One by one, 15 crystals that contain zirconium are calculated with PBEsol in the unnamed plane-wave code, with the goal of finding a density of 5.13 g/cm³ within 0.20 g/cm³.

The known mean atomic mass of each candidate is shown below.

| candidate | mean atomic mass (u) |
|---|---|
| ZrAlCN (R3m) | 36.06 |
| ZrCo2Sn2 (I4/mmm) | 89.30 |
| ZrTi2TaN4 (C2/m) | 52.99 |
| ZrHfTi2Se8 (Pm) | 83.10 |
| Ce2ZrO6 (P-3m1) | 51.94 |
| ZrHfCu (C2/m) | 111.09 |
| ZrAlC2 (R-3m) | 35.56 |
| Zr3C2N (P-31m) | 51.95 |
| ZrHf4C5 (C2/m) | 86.52 |
| ZrHfTi2O8 (Amm2) | 41.12 |
| ZrHf3Mo2N6 (R3) | 75.22 |
| Zr5TiO6 (P-6) | 50.00 |
| Zr3GeO8 (Cmmm) | 39.52 |
| ZrHf3O8 (Amm2) | 62.89 |
| Zr2Ti2SiGe (P4mm) | 63.15 |

For crystals that contain zirconium, earlier results indicate that the density is mostly higher where the mean atomic mass is higher. This relation helps in choosing which candidate to try.

For ZrHfCu, the first candidate, the calculated density is 9.99 g/cm³.

As the value is too high, the next candidate should have a lower mean atomic mass. For ZrHf3O8, with 62.89 u, the calculation gives 9.50 g/cm³.

This is too high, so a crystal with a lower mean atomic mass is chosen next: ZrAlC2, with a mean atomic mass of 35.56 u. It gives 5.22 g/cm³.

This crystal is therefore the one being looked for, and the search stops.